# Target volume per atom of Ti2AlC (P6_3/mmc): scan over strain along [0001] under uniaxial stress

We searched for the strain along [0001] under uniaxial stress that brought the volume per atom of Ti2AlC (P6_3/mmc) to 13.795 Å³, within 0.020 Å³, using PBEsol calculations in the unnamed plane-wave code. Runs could be carried out only at -2, -1, 0, +1 and +2 %.

The search began with a run at +1 % and a result of 13.710 Å³. The next setting followed from physics: stretching a crystal usually gives it more volume. As the value was too low, we ran +2 %, which gave 13.805 Å³.

With this result inside the tolerance, the search was complete after two runs. An interpolation between the runs gave about +1.89 % as the setting for exactly 13.795 Å³.